This search looks for the biaxial strain in the (0001) plane that gives WMoSe4 (P-6m2) an effective electron mass of 0.46 mₑ, within 0.01 mₑ. Each run is a calculation with LDA in GPAW 26.7.0. The calculations could be run only at -1.6, -0.8, 0, +0.8 and +1.6 %.

We start at -0.8 %. The result is 0.44 mₑ.
That is too low. A single run does not show which way to go, so a second run follows at -1.6 %. It gives 0.42 mₑ.
A straight line through the last two runs reaches the target at about 0.00 %. The nearest available setting is 0 %, which gives 0.47 mₑ.
The value falls within the tolerance. With three runs, the search is complete.